Finding the biaxial strain in the (0001) plane that sets the volume per atom of SrCa2As2 (P-3m1)

We wish to know the biaxial strain in the (0001) plane at which the volume per atom of SrCa2As2 (P-3m1) comes to 29.10 Å³, give or take 0.05 Å³. Calculations with PBEsol, carried out in Quantum ESPRESSO, will settle the question. The calculations can be carried out only at the following settings: -2.4, -1.2, 0, +1.2 and +2.4 %.

A first calculation at +2.4 % yields 29.99 Å³. It is known that stretching a crystal usually gives it more volume. With the present result too high, that points us towards +1.2 %, and the calculation there gives 29.88 Å³.

The last step went the right way but not far enough, so we go further, to 0 %. This gives 29.66 Å³. A straight line through the last two runs reaches the target at about -3.1 %. The nearest available setting is -2.4 %, which gives 29.07 Å³. That result is close enough to the target of 29.10 Å³, and the search ends after four runs.